# Finding the strain along [100] under uniaxial stress that gives MnCdS2 (Cm) the wanted band gap

I am searching for the strain along [100] under uniaxial stress that brings the band gap of MnCdS2 (Cm) to 1.246 eV, within 0.005 eV. Each run is a PBE calculation in VASP 6.6.1. Runs are possible at -1.2, 0, +1.2 and +2.4 % and at no other setting.

I started at +2.4 % and got 1.155 eV. My starting point was already at the end of the range, and the result there was too low. That leaves only one direction to go, so the next run was +1.2 %, which gave 1.191 eV.

Right direction, not far enough. Next is 0 %, further on, which gives 1.224 eV. By a straight line through the last two results, the target lies at about -0.8 %. I ran the nearest setting, -1.2 %, and got 1.245 eV. Done. -1.2 % gives 1.245 eV, close enough to 1.246 eV.